**Locating a crystal with a given change in volume per atom among point defects in crystals that contain phosphorus**

Which of 11 point defects in crystals that contain phosphorus has a change in volume per atom of 1.95 %, to within 0.10 %? The change in volume per atom is calculated for one candidate at a time, with SevenNet-l3i5+D3(BJ) in SevenNet. The table below lists the distance to the site's neighbours of every candidate, taken from earlier calculations.

```json
[
  {"candidate": "Al4AsP3", "crystal structure": "Amm2", "defect": "C-doped, cell of 48 atoms", "mean distance to neighbours (Å)": 2.01},
  {"candidate": "Al2AsP", "crystal structure": "R3m", "defect": "Pb-doped, −1% biaxial strain in the (0001) plane, cell of 28 atoms", "mean distance to neighbours (Å)": 2.66},
  {"candidate": "GaInAsP", "crystal structure": "R3m", "defect": "Te-doped, cell of 32 atoms", "mean distance to neighbours (Å)": 2.67},
  {"candidate": "BaLi2MgAsPO8", "crystal structure": "P3", "defect": "16.7% Hg", "mean distance to neighbours (Å)": 2.40},
  {"candidate": "CaP", "crystal structure": "P-62m", "defect": "Te-doped, cell of 36 atoms", "mean distance to neighbours (Å)": 2.54},
  {"candidate": "Ga4In3As2P5", "crystal structure": "Cm", "defect": "Si-doped, cell of 28 atoms", "mean distance to neighbours (Å)": 2.46},
  {"candidate": "AlGa2SbP2", "crystal structure": "Imm2", "defect": "Fe-doped, −2.25% biaxial strain in the (001) plane, cell of 30 atoms", "mean distance to neighbours (Å)": 2.33},
  {"candidate": "TiPI", "crystal structure": "P3m1", "defect": "Se-doped, cell of 27 atoms", "mean distance to neighbours (Å)": 2.54},
  {"candidate": "Al2In5P7", "crystal structure": "R3m", "defect": "Si-doped, cell of 42 atoms", "mean distance to neighbours (Å)": 2.33},
  {"candidate": "Ga3InP4", "crystal structure": "P-43m", "defect": "25% Si", "mean distance to neighbours (Å)": 2.46},
  {"candidate": "GaP", "crystal structure": "zinc blende", "defect": "Si-doped, cell of 32 atoms", "mean distance to neighbours (Å)": 2.38}
]
```

Earlier results for point defects in crystals that contain phosphorus show that those with a larger distance to the site's neighbours mostly have a larger change in volume per atom, and we use this to guide the choice.

For Si-doped GaP, the first candidate, the calculated change in volume per atom is 0.63 %.

The result is below the target, so we move to a crystal with a larger distance to the site's neighbours. We choose Te-doped CaP (2.54 Å), which gives 1.90 %.

That matches the target of 1.95 % within the tolerance, and the search is complete after two runs.